Aim of this series: the strain along [100] under uniaxial stress giving V2Zn2O7 (C2/m) a minimum direct gap of 2.44 eV within 0.01 eV, found from runs with rSCAN in VASP 6.6.1. The calculations started from structures already relaxed with r2SCAN. Only the settings -3.6, -2.4, -1.2 and 0 % were available for runs.

A first calculation at 0 % gave 2.50 eV. The result of the first run, made at an end of the range of settings, was too high. That left only the settings on one side. -2.4 % was tried next and gave 2.39 eV.

A straight line through the last two runs reached the target at about -1.3 %. The nearest available setting was -1.2 %, which gave 2.44 eV. This result was close enough to the target of 2.44 eV, within the tolerance, and the search was finished.

The runs were as follows, in the order they were done.

| strain (%) | minimum direct gap (eV) |
|---|---|
| 0 | 2.50 |
| -2.4 | 2.39 |
| -1.2 | 2.44 |